Question: which of 8 crystals of space group Cmc2_1 reaches a band gap of 3.93 eV, to within 0.09 eV? Candidates are run one after another with HISS in the unnamed plane-wave code. All geometries were relaxed with HSE06 first, and the values here were calculated on those. The candidates and their known values of mean atomic mass are listed below.

```
candidate  mean atomic mass (u)
Zn2GaNO2                  41.08
TaZn2N3                   58.96
CdHg2Se2S                117.27
Sr2MgSb2                  88.61
Sr2ZnAsP                  69.30
Cu2SiS3                   41.89
Mg2CdSeS2                 50.69
Ag2SiSe3                  80.12
```

Since earlier results for crystals of space group Cmc2_1 show a higher mean atomic mass mostly going with a smaller band gap, the search follows that pattern when choosing candidates.

We start with CdHg2Se2S, which gives 0.97 eV. That is too low, so next comes a crystal with a lower mean atomic mass: Mg2CdSeS2, at 50.69 u. It gives 3.87 eV. So this is the crystal we were looking for.